Goal: the biaxial strain in the (0001) plane that brings the minimum direct gap of Sc2Ge2Se2S3 (P3m1) to 0.978 eV, within 0.006 eV. Each run is a calculation with rVV10 in Quantum ESPRESSO 7.5. The setup allows runs at -1, -0.5, 0, +0.5 and +1 %, with no settings in between or beyond these.

First run: at 0 %, the value is 0.990 eV.

Too high so far. Since a single run gives no direction, a second one follows at −1 %, with 1.047 eV.

Wrong direction. The run at +0.5 %, on the other side, gives 0.962 eV.

The available settings do not allow a result within the tolerance of the target. The two neighbours 0 % and +0.5 % bracket the target of 0.978 eV, but both miss it. The better of them is 0 %, with 0.990 eV. Drawing a straight line between their results, the target is reached at about +0.21 %.